The task is to locate the biaxial strain in the (0001) plane for which the minimum direct gap of Zn2GeSnO6 (R3) equals 4.313 eV, with a tolerance of 0.030 eV. All runs use GLLB-SC in GPAW. The geometries come from an earlier relaxation with LDA. Because the runs were restricted to -2.4, -1.2, 0, +1.2 and +2.4 %, intermediate settings are not considered here.

Starting at 0 %, the calculation returns 4.175 eV. A second run at −1.2 % serves to find the direction, as the first value is too low. This run yields 4.309 eV. The target is reached at −1.2 %, which gives 4.309 eV. In total, two runs were made.